Which pressure gives ScAlO3 (R-3c) a mean nearest-neighbour distance of 1.8613 Å? We accept results within 0.0020 Å. The calculations use the unnamed code with PBEsol. The available settings are 0, 5, 10, 15 and 20 GPa. Runs at any other setting are not possible.

Our first calculation is at 10 GPa. It yields 1.8836 Å.

From physics we know that pressure usually brings the atoms closer together. The current value is too high, so we move to 15 GPa. The result is 1.8718 Å.

By a straight line through the last two runs, the target lies near 19.4 GPa. The nearest setting is 20 GPa. It yields 1.8610 Å.

That is within the tolerance, so the search stops here.